### Searching among crystals that contain yttrium for a prescribed band gap

The question is which of 12 crystals that contain yttrium has a band gap of 3.922 eV, to within 0.200 eV. The band gap is calculated for one candidate at a time with the unnamed code at the r2SCAN+D3(BJ)-ATM level. The crystal structures had previously been relaxed with r2SCAN.

Each candidate's mean atomic mass is known from the outset and appears in the table that follows.

<table>
<tr><th>candidate</th><th>mean atomic mass (u)</th></tr>
<tr><td>YScSi2O7 (C2)</td><td>27</td></tr>
<tr><td>Li2YSbTe2Se2 (P2/m)</td><td>80</td></tr>
<tr><td>YTaO4 (C2/c)</td><td>56</td></tr>
<tr><td>LaYO3 (R32)</td><td>55</td></tr>
<tr><td>YNbO4 (C2/m)</td><td>41</td></tr>
<tr><td>Y2O3 (P-3m1)</td><td>45</td></tr>
<tr><td>LuYO3 (C2/m)</td><td>62</td></tr>
<tr><td>Li2YSbSe4 (P2/m)</td><td>68</td></tr>
<tr><td>Y4InAgHg2 (R-3m)</td><td>122</td></tr>
<tr><td>YCuO2 (R-3m)</td><td>46</td></tr>
<tr><td>La2YCu3O6 (C2/m)</td><td>54</td></tr>
<tr><td>Li2YSbTe4 (P2/m)</td><td>92</td></tr>
</table>

Earlier results for crystals that contain yttrium show that those with a higher mean atomic mass mostly have a smaller band gap, and this guides the choice of candidate.

First in line is La2YCu3O6, with a calculated band gap of 2.800 eV.

The next candidate, YNbO4, has a lower mean atomic mass, namely 41 u, since the last result was too low. Its value is 3.837 eV.

This crystal therefore meets the requirement, and the search is complete.